## Maximum zone-centre phonon frequency without LO shift among crystals of space group R3m that contain phosphorus

The question here is which of 15 crystals of space group R3m that contain phosphorus reaches a maximum zone-centre phonon frequency without LO shift of 446.01 cm⁻¹, give or take 10.00 cm⁻¹. We calculated the maximum zone-centre phonon frequency without LO shift one candidate at a time, using PET-OMAD-S in UPET 0.3.1. The table below lists the volume per atom of each candidate, taken from earlier calculations.

<table>
<tr><th>candidate</th><th>volume per atom (Å³)</th></tr>
<tr><td>CuGePS</td><td>18.442</td></tr>
<tr><td>Al2SbP</td><td>24.472</td></tr>
<tr><td>Ga3In4As2P5</td><td>23.897</td></tr>
<tr><td>Ga4SbAs2P</td><td>23.386</td></tr>
<tr><td>GaInP2</td><td>22.750</td></tr>
<tr><td>InBAsP</td><td>17.905</td></tr>
<tr><td>Al5As2P3</td><td>21.397</td></tr>
<tr><td>Ga5AsP2N2</td><td>16.849</td></tr>
<tr><td>AlBP2</td><td>15.778</td></tr>
<tr><td>Al7As5P2</td><td>22.160</td></tr>
<tr><td>Ga7SbAs5P</td><td>23.093</td></tr>
<tr><td>TaNb2WP4</td><td>15.880</td></tr>
<tr><td>Ga3In2As2P3</td><td>23.255</td></tr>
<tr><td>AlInAsP</td><td>24.077</td></tr>
<tr><td>Al2In2Sb3P</td><td>29.261</td></tr>
</table>

Our choice was guided by earlier results for crystals of space group R3m that contain phosphorus, where those with a larger volume per atom mostly have a lower maximum zone-centre phonon frequency without LO shift. The first candidate is Ga3In2As2P3, and its maximum zone-centre phonon frequency without LO shift comes out as 354.07 cm⁻¹. That falls short of the target. Moving to a smaller volume per atom, we tried Al5As2P3 at 21.397 Å³, which gives 450.18 cm⁻¹. So this is the crystal we were looking for.